For ScHfCu2 (P4/mmm), the share of Cu replaced by Ag is sought at which the density equals 8.608 g/cm³ within a tolerance of 0.030 g/cm³. The density is calculated with rev-vdW-DF2 using CP2K. Calculations are available only at 0, 25, 75 and 100 %.

At 100 %, the starting point, the calculation gives 9.254 g/cm³.

A value that is too high at the very edge of the range leaves only one direction open. Accordingly, 25 % is tried next, with a result of 8.771 g/cm³.

The change was in the right direction, though insufficient. Continuing further, a run at 0 % gives 8.613 g/cm³.

The value is thus close enough to the target of 8.608 g/cm³, and the search concludes.